The question is this. At which share of Hf replaced by Nb does the density of HfN (rock salt) reach 9.477 g/cm³, within 0.200 g/cm³? We answer it with calculations using RPBE in VASP. The available settings are limited to 0, 25, 50 and 75 %. Other settings cannot be computed.

Our first run is at 25 %. It yields 12.150 g/cm³.

The result is too high, but one point alone does not show the direction. A second run at 75 % gives 9.380 g/cm³.

The result lies within the tolerance, so no further runs are needed.

The runs can also be interpolated. This gives about 73.2 % as the setting for exactly 9.477 g/cm³.